## Finding the biaxial strain in the (001) plane at which In2SiGeO7 (Cm) reaches a target minimum direct gap

For In2SiGeO7 (Cm), the aim is to find the biaxial strain in the (001) plane at which the minimum direct gap comes to 2.413 eV, within 0.020 eV, using LDA calculations in SIESTA 5.4.2. Relaxed structures were taken from a prior step with PBEsol. Only the settings -2, -1, 0, +1 and +2 % were available for the runs.

At −1 %, the first run yields 2.532 eV. The value is too high. Which way to move is not yet known from one run, so 0 % is tried next and gives 2.415 eV. The tolerance is satisfied at this point, which concludes the search.